## Search of crystals that contain calcium for a crystal of given band gap

I search 14 crystals that contain calcium for a band gap of 1.437 eV ± 0.200 eV, calculating one candidate after another with PBE in GPAW. For each candidate, the volume per atom is already known from earlier calculations:

| candidate | structure | volume per atom (Å³) |
|---|---|---|
| Rb2CaHfSe4 | C2/m | 29.847 |
| SrCaCu2Se4 | P4/mmm | 24.419 |
| CaAlCuAs2 | Pmmm | 26.089 |
| CaZnPt2F12 | P-1 | 14.491 |
| CaSiGe | P3m1 | 22.726 |
| CaTi2PbO6 | Amm2 | 13.277 |
| BaCaCu2Se4 | P4/mmm | 25.784 |
| SrCaS2 | P4/mmm | 25.732 |
| CaHfAl2O6 | Imm2 | 10.283 |
| CaCo2CO | Fmmm | 14.585 |
| CaSi | Cmcm | 23.858 |
| Ca4Sb2O | I4/mmm | 25.949 |
| SrCaF4 | R-3m | 15.373 |
| CaTiTeO2 | P4/mmm | 18.308 |

For crystals that contain calcium, earlier results show volume per atom and band gap mostly moving in opposite directions: a larger volume per atom usually means a smaller band gap. I pick candidates accordingly.

I start with CaCo2CO, which gives 0.000 eV. Since the value falls short, I move to a smaller volume per atom and choose CaHfAl2O6 (10.283 Å³). The result is 4.178 eV. A linear estimate places the target at about 13.105 Å³ in volume per atom. Among the remaining crystals, CaTi2PbO6 (13.277 Å³) is nearest. Its result is 2.321 eV. A straight line through the last two results puts the target at a volume per atom of about 14.702 Å³. Of those left, CaZnPt2F12 comes nearest (14.491 Å³), and it gives 2.259 eV. Outcome: no match. By my results and the rule guiding the search, the wanted volume per atom lies between 14.491 Å³ and 14.585 Å³. None of the candidates I have not yet tried falls inside those bounds. The closest was CaZnPt2F12, at 2.259 eV.